Finding a crystal with a given elastic constant C44 among crystals of four elements

The task is to find, among 10 crystals of four elements, one with an elastic constant C44 of 52.0 GPa to within 3.0 GPa. I run SevenNet-l3i5 in SevenNet 0.13.0 for one candidate after another. The volume per atom of each candidate is known from earlier calculations and is listed below.

| candidate | volume per atom (Å³) |
|---|---|
| MgZnCdSe3 (P3m1) | 26.84 |
| TiZnCS (R3m) | 17.53 |
| Ca2ZrHfO6 (P4/mmm) | 14.12 |
| AlB2SbP2 (P3m1) | 16.31 |
| Ba3TiSn2O9 (P-3m1) | 14.14 |
| VFeIrGe (F-43m) | 13.23 |
| MgBeGe2As4 (I-4) | 22.91 |
| Cd4Te2SeS (P4/mmm) | 25.66 |
| YScBi2O6 (P3m1) | 14.20 |
| TiMo3CN3 (P3m1) | 10.25 |

The choice follows what earlier results show for crystals of four elements, namely that the elastic constant C44 tends to fall as the volume per atom rises.

1. The search begins with TiZnCS. Its elastic constant C44 is 11.4 GPa.
2. Too low, so I move to a smaller volume per atom and pick VFeIrGe (13.23 Å³). The result is 79.9 GPa.
3. Drawing a straight line through the last two points, I expect the target near a volume per atom of 14.98 Å³. I take YScBi2O6, at 14.20 Å³ the nearest one left, and get 52.7 GPa.

That matches the target of 52.0 GPa within the tolerance, and I stop after three runs.